The aim is to find the thickness of a film with (001) faces at which Ga2O3 (C2/m) has a minimum direct gap of 1.542 eV, within 0.010 eV. Each run is an LDA calculation in VASP. The available settings are 5.6, 11.2, 16.8 and 22.3 Å, and no others can be run.

The search starts at 22.3 Å. The result is 1.275 eV.

The result of the first run, taken at an end of the available settings, is too low. This leaves the settings on one side only. With 16.8 Å, the calculation gives 1.278 eV.

That step went the right way, though not far enough. A run at 11.2 Å, further in the same direction, gives 1.298 eV.

The value moved toward the target without reaching it. The next run is further along, at 5.6 Å, and gives 1.544 eV.

This is within the tolerance, and the search ends after four runs.